Calculations (PET-MAD-S 1.6+D3(BJ), UPET 0.3.1) are used to find at which biaxial strain in the (0001) plane the minimum optical phonon frequency of LiTaO3 (R3c) equals 142.9 cm⁻¹, to within 0.5 cm⁻¹. The available settings are limited to 0, +0.75, +1.5 and +2.25 %.

Starting at +2.25 %, a value of 136.0 cm⁻¹ is found. With the first value too low and the first setting already at the edge of the range, all remaining candidates lie on one side. The run at +0.75 % followed, giving 143.1 cm⁻¹. The target of 142.9 cm⁻¹ is met at +0.75 % (143.1 cm⁻¹). Total: two runs.